This workflow looks for the strain along [1-100] under uniaxial stress that brings the uniaxial stress of Ag (R-3m) to −1.5 GPa, with a tolerance of 0.3 GPa. The calculations use EAM in LAMMPS. Only the settings -3, -1.5, +1.5 and +3 % can be computed.

The first run, at −3 %, gives −3.0 GPa.

The next setting follows from the fact that more stretching needs more tensile stress. Since the value so far is too low, the run is made at −1.5 %, and the result is −1.5 GPa.

This value matches −1.5 GPa within the tolerance, which ends the search.